**Screening crystals of four elements for a target band gap**

Among 9 crystals of four elements, one with a band gap within 0.200 eV of 1.583 eV is sought. Calculations are performed with HSE06 in VASP for a single candidate at a time. Structural relaxation was carried out beforehand with a different method, r2SCAN.

Known values of the mean atomic mass are listed for each candidate in the table below.

```
candidate     structure  mean atomic mass (u)
NaTi2BiO6          P4mm                  42.4
Al3Sb2As4P         Imm2                  65.5
Pt2Sb2PCl          P2_1                 116.7
AlGa6As5P2          R3m                  63.0
Sr2TiPbO6          Amm2                  52.6
Si2GePbO8          P3m1                  38.7
AlGaBiAs     I2_12_12_1                  95.2
Na3Sc3Ga2N6         P-6                  30.5
SrZrAl2O6           R32                  32.9
```

For crystals of four elements, earlier results indicate that the band gap is mostly smaller where the mean atomic mass is higher. This trend is used to choose the next candidate.

The search begins with NaTi2BiO6, which gives 3.794 eV. As the result exceeds the target, the next candidate should have a higher mean atomic mass. Al3Sb2As4P, at 65.5 u, is chosen and yields 0.000 eV. A straight line through the last two results puts the target at a mean atomic mass of about 55.9 u. Of the remaining candidates, Sr2TiPbO6 comes closest, at 52.6 u, and gives 2.076 eV. A linear estimate from the two latest results gives a mean atomic mass of approximately 55.7 u. Of the candidates not yet calculated, AlGa6As5P2 lies nearest at 63.0 u, and it yields 1.707 eV. The search among the crystals is therefore complete, with this crystal meeting the target of 1.583 eV.